Finding the strain along [001] under uniaxial stress that gives CaS (rock salt) a chosen band gap

For CaS (rock salt), the band gap should reach 2.19 eV, within 0.01 eV. The task is to find the strain along [001] under uniaxial stress at which this happens. Each run is a PBEsol+D3 calculation in PySCF 2.15.1. Before these calculations, all structures were relaxed with PBEsol. Runs are possible only at the following settings: -2, -1, 0, +1 and +2 %.

The first calculation is at 0 %. The result is 2.25 eV.

This value is too high. One run does not show which way to go. So a second run is made at −2 %. It gives 2.19 eV.

The result matches 2.19 eV within the tolerance. So the search stops after two runs.